A minimum direct gap to order: picking from crystals that contain indium

To find which of 10 crystals that contain indium reaches a minimum direct gap of 0.415 eV, to within 0.020 eV, the candidates go through RPBE+D3 calculations in GPAW 26.7.0 one at a time.

Earlier calculations supply one number per candidate, the mean nearest-neighbour distance:

| candidate | mean nearest-neighbour distance (Å) |
|---|---|
| GaIn2N3 (P-3m1) | 2.253 |
| GaInTe2 (P6_3mc) | 2.705 |
| GaInP2 (R3m) | 2.436 |
| GaInSe2 (P6_3mc) | 2.586 |
| GaInTeSe (R3m) | 2.656 |
| InP (wurtzite) | 2.567 |
| InSe (P-6m2) | 2.680 |
| NaSrIn3P4 (P-43m) | 2.674 |
| In2SeS (P-3m1) | 2.615 |
| InP (zinc blende) | 2.569 |

Among crystals that contain indium, a larger mean nearest-neighbour distance has mostly gone with a smaller minimum direct gap in earlier results, and the search uses this to pick candidates.

1. Calculated first, InP (zinc blende) yields a minimum direct gap of 0.642 eV.
2. The result lies above the target. We move to a crystal with a larger mean nearest-neighbour distance, GaInTe2 (2.705 Å), and get 0.184 eV.
3. A linear estimate from the last two results points to a mean nearest-neighbour distance near 2.636 Å. The closest remaining candidate is GaInTeSe, with 2.656 Å, and its result is 0.405 eV.

The value lies within the tolerance, which makes this crystal the answer to the search.